This section seeks the strain along [0001] under uniaxial stress at which Gd2O3 (P-3m1) attains a volume per atom of 14.861 Å³, to within 0.009 Å³, using rigid-ion Morse as implemented in LAMMPS 22 Jul 2025. Calculations are available only at 0, +0.8, +1.6 and +2.4 %, so the answer can be given only in terms of these settings.

The first run, at +2.4 %, gives 15.056 Å³.

The present value is too high. Given that stretching a crystal usually gives it more volume, the appropriate step is towards +0.8 %, and the run at that setting returned 14.929 Å³.

From a straight line through the last two results, the target should be reached at about −0.06 %, and the run at the nearest available setting, 0 %, yields 14.867 Å³.

Since this agrees with the target of 14.861 Å³ within the tolerance, no further runs are needed.